**Finding the biaxial strain in the (001) plane at which Fe4CoNi2Pd (Amm2) reaches a given density**

Using PBEsol in the unnamed plane-wave code, we search for the biaxial strain in the (001) plane at which the density of Fe4CoNi2Pd (Amm2) lies within 0.030 g/cm³ of 8.755 g/cm³. We are restricted to the settings 0, +1.5, +3 and +4.5 %, and no other runs can be performed.

Our first run is made at +1.5 %, and it gives 9.006 g/cm³. At this stage the value is too high. It is known that stretching a crystal usually lowers its density, and so the setting +4.5 % should bring the value closer to the target. The run gives 8.695 g/cm³.

The target therefore lies between the results at +1.5 % and +4.5 %, so the next run is at +3 %, which lies between them. It gives 8.847 g/cm³. No available setting meets the tolerance. The target of 8.755 g/cm³ lies between the results for the neighbouring settings +3 % and +4.5 %, but both miss it by too much. Of the two, +4.5 % comes closest, giving 8.695 g/cm³, and a straight-line interpolation between them places the target at about +3.9 %.